Using VASP with mBJ, we determined which share of O replaced by N brings the maximum gap near the Fermi level of SnSiO4 (Cmmm) to 3.78 eV, allowing a deviation of 0.01 eV. Prior to these calculations, the geometries were optimised with r2SCAN. Runs are available at 0, 6.25, 12.5 and 25 % and at no other settings.

We began at 6.25 %, which yields 3.73 eV. The value falls short of the target. To establish the direction of change, we ran a second calculation at 12.5 %, which yields 3.78 eV. This lies within the tolerance, and the search ends here.